In this exercise, the share of Ga replaced by In is varied until the band gap of AlGa3As2P2 (Pm) equals 0.530 eV within 0.030 eV. The values are calculated with PBE+D3 using GPAW 26.7.0. The structures on which these results rest had been relaxed with PBE beforehand. The admissible settings for a run are 0, 33.3, 66.7 and 100 %. No other values can be treated.

The first run, at 0 %, gives 0.949 eV. The first run was made at the extreme setting, and the value obtained is too high. Only settings on one side remain, so 66.7 % is taken next. It gives 0.473 eV. Since the target is bracketed by the runs at 0 % and 66.7 %, the next run is at 33.3 %, between the two. It gives 0.607 eV. Between the neighbouring settings 33.3 % and 66.7 % the result passes through the target value 0.530 eV, but neither setting brings it within the tolerance. The best available choice is 66.7 %, which gives 0.473 eV. A linear estimate between the two results places the target near 52 %.